At which biaxial strain in the (10-10) plane does the density of AlAgS2 (P3m1) reach 4.57 g/cm³, within 0.01 g/cm³? This is answered by calculations with PET-OMAD-S in UPET. We can perform runs at -1, -0.5, 0, +0.5 and +1 %, but at no other settings.

At -1 %, the starting point, the calculation gives 4.67 g/cm³. So far the result is too high. It is known that stretching a crystal usually lowers its density. The search therefore continues with -0.5 %, and the calculation returns 4.65 g/cm³. A straight line through the last two runs reaches the target at about +1.50 %. The nearest available setting is +1 %, which gives 4.57 g/cm³. That is within the tolerance, and no further run is needed.